Using VASP 6.6.1 with PBEsol, runs at several values of the share of Se replaced by S are made until the lattice parameter c of Ag4TeSe5 (I4/m) is within 0.010 Å of 5.271 Å. Runs are available only at the following settings: 0, 40, 60, 80 and 100 %.

A first run at 60 % yields 5.373 Å. That is too high. One run does not show which way to go, so a second run follows at 80 %. It gives 5.316 Å. A straight line through the last two runs reaches the target at about 96 %. The nearest available setting is 100 %, which gives 5.266 Å. The result lies within the tolerance, and the search is finished.